At what biaxial strain in the (001) plane does LuYSi2O7 (C2) reach a band gap of 6.434 eV, within 0.020 eV? I worked it out with HSE06@PBE calculations in GPAW. I took the crystal structures from an earlier relaxation with PBE and did not relax them again. My runs are limited to -1.6, -0.8, 0, +0.8 and +1.6 %, with nothing in between.

My first run was at 0 %, which gives 6.523 eV. That is too high, and one run doesn't tell me which way to go, so I made a second run at -0.8 %. It gives 6.600 eV. Linearly, the last two runs point to about +0.92 %. I used +0.8 %, the nearest available setting, which comes out at 6.436 eV. Since this is within the tolerance, I ended the search here.

The table below lists all of these runs in the order I ran them.

| strain (%) | band gap (eV) |
|---|---|
| 0 | 6.523 |
| -0.8 | 6.600 |
| 0.8 | 6.436 |